Looking through crystals that contain aluminium for a wanted maximum zone-centre phonon frequency without LO shift

Search over 15 crystals that contain aluminium for a maximum zone-centre phonon frequency without LO shift of 712.93 cm⁻¹, to within 10.00 cm⁻¹. Calculations: PET-OMAD-S in UPET 0.3.1, one crystal at a time.

Before starting, the mean atomic mass of each crystal is available, as follows.

```
candidate            mean atomic mass (u)
YSc3Al2N6 (Cm)                         30
Al3GaSb4 (Pm)                          80
ZrAl2Ru (F-43m)                        62
Al3Cu2Ag (P2/m)                        53
AlGa3P4 (R3m)                          45
SrAl2As2 (P6_3/mmc)                    58
AlGaIn4N6 (Cm)                         53
GaAlP2 (P3m1)                          40
AlIn4P5 (R3m)                          64
Al4In3Sb4As3 (R3m)                     83
Al2CuIr (P4/mmm)                       77
AlGa3InAs5 (R3m)                       73
GaAlSb2 (I-42d)                        85
AlGaIn4Sb6 (P3m1)                     107
Al4CuIr (P4/mmm)                       61
```

Guide for the search: among crystals that contain aluminium, the mean atomic mass and the maximum zone-centre phonon frequency without LO shift have mostly moved in opposite directions in earlier results, a higher mean atomic mass going with a lower maximum zone-centre phonon frequency without LO shift.

Run 1: Al4In3Sb4As3, with a maximum zone-centre phonon frequency without LO shift of 348.72 cm⁻¹.

Going to a lower mean atomic mass because the value is too low: YSc3Al2N6, mean atomic mass 30 u, result 706.51 cm⁻¹.

This crystal meets the target of 712.93 cm⁻¹. Search ended after two runs.